Matching a target band gap within crystals that contain indium

Search among 11 crystals that contain indium for a band gap of 0.16 eV within 0.02 eV, calculating one candidate at a time with optB86b-vdW in VASP 6.6.1. All structures had been relaxed with PBE before these calculations.

Known mean atomic mass of the candidates:

```
candidate            mean atomic mass (u)
AlGaIn4N6 (Cm)                      53.34
InSb (Pmmn)                        118.29
InP (zinc blende)                   72.90
In2S3 (R-3c)                        65.16
InAuSe (P4/mmm)                    130.25
Al2InAs3 (P3m1)                     65.59
In4AsP3 (Cm)                        78.39
La2Ga5In5Ni (I-4m2)                 96.86
Sc4InN5 (R-3m)                      36.47
In2Ni3Sb2 (Cm)                      92.75
In4As3P (Cm)                        89.38
```

For crystals that contain indium, earlier results link a higher mean atomic mass mostly to a smaller band gap, which guides the next choice. The first candidate, AlGaIn4N6, gives 0.29 eV. This is too high, so a crystal with a higher mean atomic mass is taken next: InP, whose mean atomic mass is 72.90 u. It gives 0.39 eV. Against the rule of thumb, InP lies further from the target. Mean atomic mass is not the whole story. Continuing. To bring the result down, In2Ni3Sb2 was tried, having a higher mean atomic mass of 92.75 u. It gives 0.00 eV. Linear estimate from the last two results: mean atomic mass about 84.61 u. Closest remaining is In4As3P, at 89.38 u, giving 0.00 eV. The result is too low, so In4AsP3 follows, its mean atomic mass lower at 78.39 u. Result 0.15 eV. This is the crystal sought, found after five runs.